To find which of 11 crystals of space group P3m1 reaches a band gap of 1.28 eV within 0.08 eV, the candidates are calculated one by one with HSE06 in VASP. Before these calculations, all structures were relaxed with LDA.

For all candidates, the known mean atomic mass is given in the following table.

| candidate | mean atomic mass (u) |
|---|---|
| AlGa3In2Sb6 | 99.70 |
| ScInN2 | 46.95 |
| Al3Sb3As5P | 70.98 |
| Cd3Te2Se | 111.90 |
| HfSi7C8 | 29.45 |
| LaYO3 | 55.16 |
| Al2CS | 24.51 |
| In2CS | 68.43 |
| Al2GaInN4 | 36.82 |
| Ga2CS | 45.88 |
| ScAl2InAs4 | 64.18 |

Earlier results for crystals of space group P3m1 show that those with a higher mean atomic mass mostly have a smaller band gap. This guides the choice among the candidates.

The first candidate is Al3Sb3As5P, with a band gap of 0.00 eV.

With the value too low, ScInN2 follows, having a lower mean atomic mass of 46.95 u. It gives 2.63 eV.

Linear estimation from the last two results gives a mean atomic mass of about 59.28 u. Of the remaining crystals, LaYO3, at 55.16 u, lies nearest, and it yields 5.63 eV.

Moving away from the target, the result for LaYO3 runs against the rule of thumb, and mean atomic mass evidently is not all that counts. The search goes on. Since the value is too high, a crystal with a higher mean atomic mass is chosen next. This is In2CS, with 68.43 u, and it gives 0.56 eV.

According to a linear estimate from the last two results, the target lies at a mean atomic mass of about 66.55 u. Among those left, ScAl2InAs4 is nearest (64.18 u) and gives 1.28 eV.

Since the result is close enough to the target of 1.28 eV, this is the crystal sought, found after five runs.